Finding the biaxial strain in the (001) plane at which Ca6As2Br3Cl3 (Pmmm) reaches a wanted band gap

Using VASP with PBEsol, we search for the biaxial strain in the (001) plane at which the band gap of Ca6As2Br3Cl3 (Pmmm) equals 1.452 eV, allowing 0.010 eV. Runs can be performed at -4.5, -3, -1.5 and 0 %, but not at any intermediate setting.

A first run at 0 % gives 1.524 eV.
A value that is too high at an end setting leaves only one direction open. Moving that way, we try -3 % next and find 1.361 eV.
A linear estimate from the last two results points to about -1.3 %, so we run at -1.5 % and obtain 1.452 eV.
This lies within the tolerance, which completes the search.

For reference, all of these runs are collected below in the order they were carried out.

| strain (%) | band gap (eV) |
|---|---|
| 0 | 1.524 |
| -3 | 1.361 |
| -1.5 | 1.452 |